# Finding the pressure that gives Ag (hcp) a chosen volume per atom

For Ag (hcp), I searched for the pressure that gives a volume per atom of 15.554 Å³ within 0.020 Å³, using calculations with LDA in SIESTA. Runs were possible only at 0, 1.5, 3 and 4.5 GPa, so I had to choose from these values.

The first calculation was at 0 GPa, and the result was 15.983 Å³. The value so far was too high. Since pressure lowers the volume per atom, I moved to 1.5 GPa, which gave 15.843 Å³. Using the last two runs for a linear estimate, I expected the target at roughly 4.6 GPa. At 4.5 GPa, the closest setting I had, the result was 15.552 Å³. Because this result is within the tolerance of the target, I did not need any further runs.

For reference, the table gives each of these runs in the sequence I ran them.

```
pressure (GPa)  volume per atom (Å³)
0                             15.983
1.5                           15.843
4.5                           15.552
```